Using SevenNet with SevenNet-0, the elastic constant C44 is calculated for one of 14 elemental crystals after another, until one comes within 3.0 GPa of 354.0 GPa. For each candidate, the mean nearest-neighbour distance is known from earlier calculations:

```
candidate     mean nearest-neighbour distance (Å)
Cu (fcc)                                     2.55
Ag (bcc)                                     2.87
Au (bcc)                                     2.87
Ta (bcc)                                     2.88
Rh (fcc)                                     2.72
Zr (fcc)                                     3.21
Bi (Pm-3m)                                   3.28
C (diamond)                                  1.55
Mo (bcc)                                     2.74
Au (I4/mmm)                                  2.90
Ge (diamond)                                 2.49
Sn (Pm-3m)                                   3.09
Si (diamond)                                 2.37
Sb (Pm-3m)                                   3.11
```

As a guide, earlier results show that elemental crystals with a larger mean nearest-neighbour distance mostly have a lower elastic constant C44. Starting with Ag, the calculation gives 36.1 GPa. That is below the target. Next comes C, with a smaller mean nearest-neighbour distance of 1.55 Å, and it gives 353.5 GPa. That matches 354.0 GPa within the tolerance, so this crystal is the one sought, found after two runs.